Calculations with PBEsol in SIESTA are used to find the pressure at which the mean nearest-neighbour distance of ZnNiCu2 (P4/mmm) comes to 2.4940 Å, within 0.0010 Å. Only the settings 0, 1.5, 3, 4.5 and 6 GPa are available for runs.

At 4.5 GPa, the first run yields 2.4727 Å. It is known that pressure usually brings the atoms closer together. As the value obtained so far is too low, the search moves to 1.5 GPa, and the result there is 2.4878 Å. The last two results, joined by a straight line, reach the target at about 0.3 GPa. A run at 0 GPa, the nearest setting, gives 2.4940 Å. This is within the tolerance of the target, so the search ends after three runs.